# Finding the biaxial strain in the (100) plane that gives BaCaTi2O6 (Pmm2) a target minimum direct gap

The aim is to find the biaxial strain in the (100) plane that brings the minimum direct gap of BaCaTi2O6 (Pmm2) to 2.78 eV, with a tolerance of 0.04 eV. Runs were done with r2SCAN in the unnamed code. Apart from -2.4, -1.2, 0, +1.2 and +2.4 %, no settings are accessible to the runs.

At -2.4 %, a value of 2.42 eV is obtained. The first run was made at an extreme of the available settings, and its result was too low. Only settings on one side therefore remain, so 0 % was tried next. This gave 2.78 eV. The result is close enough to the target of 2.78 eV, and two runs were needed in total.